At what pressure is the lattice parameter c of K2SnPbBr6 (P4/mmm) equal to 11.65 Å, within 0.02 Å? We answer with PBE runs in VASP 6.6.1. The available settings are limited to 0, 0.5, 1 and 2 GPa.

A first run at 0 GPa yields 11.84 Å. With the value too high and given that pressure usually shortens the lattice parameters, the search moves to 1 GPa. Result: 11.66 Å. This matches 11.65 Å within the tolerance, which ends the search.